Finding the shear strain between [110] and [001] at which Sr2TiSnO6 (P4/mmm) reaches a target mean nearest-neighbour distance

We sought the shear strain between [110] and [001] at which the mean nearest-neighbour distance of Sr2TiSnO6 (P4/mmm) reaches 2.1428 Å, within 0.0010 Å, using PET-OMat-S calculations in UPET 0.3.1. Within this study, runs can be made at 0, +2.25, +4.5 and +6.75 % and at no other setting.

We started at 0 %, which gives 2.1562 Å. +2.25 % was tried next, because the first run, made at the end of the range of settings, gave a value that was too high and left candidates on one side only. It gave 2.1513 Å. Linear estimation from the last two results places the target near +6.2 %, so we ran +6.75 %, which yields 2.1388 Å. At +4.5 %, the setting closest to the linear estimate of +5.3 %, the result is 2.1450 Å. Between the adjacent settings +4.5 % and +6.75 % the result passes through the target of 2.1428 Å, yet neither falls within the tolerance. +4.5 % gives the nearest value, 2.1450 Å. Interpolating linearly, the target would be met at about +5.3 %.